# Search for a target density among crystals that contain potassium

The density of 13 crystals that contain potassium is calculated one candidate at a time, with r2SCAN+D3(BJ)-ATM in the unnamed plane-wave code, until one comes within 0.20 g/cm³ of 5.04 g/cm³.

For each candidate, the mean atomic mass is known in advance. The values are:

| candidate | mean atomic mass (u) |
|---|---|
| K3Ta2NbS9 (P4/mmm) | 57 |
| K2Al2Sb2O7 (P-3m1) | 38 |
| K2TaNbO6 (Pm) | 45 |
| RbKNb2O6 (R3m) | 41 |
| KLiTaNbO6 (R3) | 42 |
| K2O (antifluorite) | 31 |
| KBa4Sb3O (I4/mcm) | 108 |
| K2TaNbO6 (Fm-3m) | 45 |
| K2S3 (Cmc2_1) | 35 |
| KLaHf2O6 (P4/mmm) | 63 |
| KTaO3 (cubic perovskite) | 54 |
| KLaZnH6 (P3m1) | 28 |
| KNbO3 (R3m) | 36 |

Earlier results for crystals that contain potassium show that a higher mean atomic mass mostly goes with a higher density. This tendency guided the choice of candidates.

K2TaNbO6 (Pm) is calculated first and gives 5.83 g/cm³.

This result is too high, so a crystal with a lower mean atomic mass is taken next: K2S3, with 35 u. It gives 2.19 g/cm³.

A straight line through the last two results puts the target at a mean atomic mass of about 43 u. Of the remaining candidates, KLiTaNbO6 comes nearest, with 42 u, and gives 5.58 g/cm³.

A linear estimate from the last two results places the target near a mean atomic mass of 41 u. The closest remaining candidate is RbKNb2O6 (41 u), which gives 5.10 g/cm³.

Its value lies within the tolerance, and it is thus the crystal sought.